Pressure needed for a chosen mean nearest-neighbour distance in MnHgSeS (P3m1)

This search finds the pressure for which the mean nearest-neighbour distance of MnHgSeS (P3m1) equals 2.459 Å within 0.002 Å. Calculations: PET-OMat-S, UPET. Calculations exist for 0, 0.5, 1 and 2 GPa and for no other settings.

We start at 0 GPa. The result is 2.490 Å. So far the result is too high. We know that pressure usually brings the atoms closer together. This points to 1 GPa, which gives 2.475 Å.

A straight line through the last two runs reaches the target near 2.07 GPa. The closest available setting is 2 GPa, which gives 2.460 Å. That matches 2.459 Å within the tolerance, and the search is done.